To find which of 15 crystals of space group I-4 has a longitudinal speed of sound of 3.2 km/s within 0.3 km/s, we run SevenNet-l3i5 calculations in SevenNet, one candidate at a time. From earlier calculations, we have the following values of mean nearest-neighbour distance for the candidates.

| candidate | mean nearest-neighbour distance (Å) |
|---|---|
| Si4PbC5 | 1.9299 |
| Zn2SiGeP4 | 2.3030 |
| HfGe2SnO8 | 1.8512 |
| AlGaAg2S4 | 2.3584 |
| Si4SnC5 | 1.9262 |
| Zr2SiGeO8 | 1.8032 |
| ZnIn2S4 | 2.4113 |
| Al2Ga5InP8 | 2.3916 |
| Si4GeC5 | 1.9070 |
| Sc2CdTe4 | 2.8185 |
| Sn9C | 2.5741 |
| TaNbAl2O8 | 1.8352 |
| MgZnSiGeP4 | 2.3238 |
| Ga2CuAuSe4 | 2.4683 |
| MgHg4Te4Se | 2.7839 |

Earlier work on crystals of space group I-4 suggests a helpful rule for them: where the mean nearest-neighbour distance is larger, the longitudinal speed of sound is mostly lower. This guides the choice. Starting with TaNbAl2O8, the calculation gives 6.7 km/s. Too high, so a larger mean nearest-neighbour distance is called for. The next choice is AlGaAg2S4, at 2.3584 Å, and it yields 4.6 km/s. A linear estimate from the last two results points to a mean nearest-neighbour distance near 2.7072 Å. The nearest remaining candidate is MgHg4Te4Se, at 2.7839 Å, which yields 2.8 km/s. The last two results, joined by a straight line, suggest a mean nearest-neighbour distance of about 2.6893 Å. The closest remaining match is Sn9C, with 2.5741 Å, giving 3.1 km/s. So this crystal is the one sought, found in four runs.